The goal is a mean nearest-neighbour distance of 2.530 Å for Cu (P6_3/mmc), within 0.001 Å, by adjusting the thickness of a film with (0001) faces. The runs below were done with CHGNet 0.3.0 in the chgnet package. Runs can be set up at 4.1, 6.2, 10.3 and 14.5 Å, but not at any setting other than these.

The first run, at 4.1 Å, gives 2.522 Å.
At an end of the range, the first value was too low. There is nothing further out to try, so the search steps inward to 10.3 Å, where the value is 2.532 Å.
With the target between the values at 4.1 Å and 10.3 Å, the next setting is 6.2 Å. The result is 2.530 Å.
That counts as a match for the target, and the search is finished after three runs.

To keep track, this table collects each run mentioned above in chronological order.

| thickness (Å) | mean nearest-neighbour distance (Å) |
|---|---|
| 4.1 | 2.522 |
| 10.3 | 2.532 |
| 6.2 | 2.530 |